The task is to find the strain along [001] under uniaxial stress at which Ca4ZnO5 (I4/mmm) has a density of 3.855 g/cm³, within 0.008 g/cm³. The runs use rigid-ion Morse in LAMMPS. Only the following settings are available: -3, -1.5, 0, +1.5 and +3 %.

A first calculation at −3 % yields 4.011 g/cm³. Because stretching a crystal usually lowers its density and the current value is too high, the next setting to try is 0 %. This yields 3.935 g/cm³. Draw a straight line through the last two results. It meets the target at roughly +3.2 %. Next run: +3 %, giving 3.857 g/cm³. The tolerance is met. The search stops here.